The study seeks the shear strain between [110] and [001] at which HfSiO4 (I4_1/amd) has a band gap of 7.399 eV, within 0.004 eV. We run HSE06@PBE in GPAW to find it. We take the crystal structures as relaxed with PBEsol and do not relax them again. Runs are available at 0, +1.5, +3 and +4.5 % and at no other setting.

Our first run uses 0 % and returns 7.483 eV. The opening run at the edge of the range returns a value above the target. That leaves settings on one side only, and +3 % comes next, with a result of 7.430 eV. A straight line through the last two runs reaches the target at about +4.8 %. The nearest available setting, +4.5 %, gives 7.397 eV. This is within the tolerance, so the search ends.